Which of 12 crystals of space group R-3m that contain chlorine has a density of 5.4 g/cm³, within 0.1 g/cm³? The density is calculated for one candidate at a time with MACE-MPA-0 in MACE 0.3.16. The mean atomic mass is available for all candidates before the search. The list follows.

| candidate | mean atomic mass (u) |
|---|---|
| Ba2PCl | 85.3 |
| Cu2H3ClO3 | 23.7 |
| Cu2ICl | 72.4 |
| Na2ICl | 52.1 |
| K2ICl | 60.1 |
| Li5NCl2 | 15.0 |
| Sn8Sb4Br3Cl | 107.0 |
| Cs2LiLuCl6 | 66.0 |
| K3NaCrCl6 | 36.8 |
| Na2HCl | 20.6 |
| Cs4VBiCl12 | 67.6 |
| Sn2SbCl | 98.7 |

The choice is guided by earlier results for crystals of space group R-3m that contain chlorine. In these, a higher mean atomic mass mostly comes with a higher density.

The first run is for Na2ICl. Its density is 3.0 g/cm³.

The value falls short. Moving to a higher mean atomic mass, the next candidate is Sn2SbCl (98.7 u). It gives 5.4 g/cm³.

The crystal meets the target. No further candidates are needed.